Which of 12 crystals of three elements has a Debye temperature of 260 K, within 10 K? The Debye temperature is calculated for one candidate at a time, with PET-OMat-S+D3(BJ) in UPET.

We already have the mean atomic mass for all candidates:

\begin{tabular}{lrr}
\hline
candidate & structure & mean atomic mass (u) \\
\hline
Al5BiSb4 & R3m & 83 \\
In4As3P & R3m & 89 \\
MnCdTe2 & Cm & 106 \\
LaClO & P4/nmm & 63 \\
NbGaC2 & P6\_3mc & 47 \\
Sr4Se3S & Pm-3m & 77 \\
AlGa4P5 & R3m & 46 \\
NbRuSb & half-Heusler & 105 \\
MgGeN2 & R-3m & 31 \\
Ga3In2P5 & R3m & 59 \\
Na2CdSe2 & Ibam & 63 \\
Na2PdC2 & P-3m1 & 35 \\
\hline
\end{tabular}

Earlier results for crystals of three elements show a trend. Those with a higher mean atomic mass mostly have a lower Debye temperature. This guides the choice.

We start with Sr4Se3S. The result is 281 K.

Too high. We move to a higher mean atomic mass and pick Al5BiSb4 (83 u). The result is 259 K.

This is within the tolerance. It is the crystal we were looking for.